Our task is to find the biaxial strain in the (0001) plane for which the in-plane stress of Si3Ge (R3m) comes to 3.25 GPa, allowing a deviation of 0.60 GPa. The calculations are done with Tersoff in LAMMPS 22 Jul 2025. Only a fixed set of settings is available for the runs, namely -3, -1.5, +1.5 and +3 %.

At -1.5 %, the starting point, the calculation yields -3.24 GPa. The result so far is too low. Since more stretching needs more tensile stress, the next setting should lie on the side that corrects this, so we ran +1.5 %, which gave 2.98 GPa. That is close enough to the target of 3.25 GPa, and no further runs were needed. In total the search took two runs.